Screening crystals that contain palladium for a target volume per atom

Task: find which of 15 crystals that contain palladium has a volume per atom of 11.6 Å³, within 0.5 Å³. The volume per atom is calculated for one candidate at a time with LDA in the unnamed code.

Candidates and their known mean atomic mass:

| candidate | structure | mean atomic mass (u) |
|---|---|---|
| ScPdSn | half-Heusler | 90.03 |
| Pd3Sn | Cu3Au type | 109.49 |
| CePdSn | half-Heusler | 121.75 |
| AuPdSb | P4/nmm | 141.72 |
| Mn2CoPd | Pmmm | 68.81 |
| FePd | CsCl type | 81.13 |
| Pd2SiGe | Cm | 78.39 |
| NiPdPt2Si2 | R-3m | 101.91 |
| FeCoPdPtB4 | P1 | 57.44 |
| K2PdC2 | P-3m1 | 41.73 |
| MnCoNi3Pd3 | P-4m2 | 76.15 |
| ZnHgPd6 | P-6m2 | 113.06 |
| YPdSn | half-Heusler | 104.68 |
| PdPt3Te8 | R-3 | 142.71 |
| LiPd7 | Fm-3m | 93.99 |

For crystals that contain palladium, the volume per atom is mostly larger where the mean atomic mass is higher, according to earlier results. The next candidate is chosen on this basis. Starting with Pd2SiGe, the result is 14.8 Å³. Too high. A candidate with a lower mean atomic mass is next, FeCoPdPtB4 (57.44 u), which gives 8.9 Å³. A straight line through the last two results puts the target at a mean atomic mass of about 67.03 u. Of the remaining candidates, Mn2CoPd comes nearest (68.81 u) and gives 11.6 Å³. The crystal therefore meets the target 11.6 Å³, which completes the search.